# Finding the biaxial strain in the (11-20) plane that gives LiTiS2 (P-3m1) the volume per atom I want

Which biaxial strain in the (11-20) plane brings the volume per atom of LiTiS2 (P-3m1) to 15.46 Å³, within 0.03 Å³, can be answered with PBEsol calculations in the unnamed plane-wave code, and that is what was done here. Only -0.8, 0, +0.8 and +1.6 % are available as settings for the runs.

At 0 %, the first result is 15.25 Å³.

Because stretching a crystal usually gives it more volume, a result that is too low points toward +1.6 %. Running that setting gives 15.64 Å³.

From a straight line through the last two runs, the target should be met at around +0.86 %. The closest setting is +0.8 %, and it gives 15.45 Å³.

That meets the target within the tolerance, so we can stop here.

For reference, here are all the runs described above, in the order I made them:

```
strain (%)  volume per atom (Å³)
0                          15.25
1.6                        15.64
0.8                        15.45
```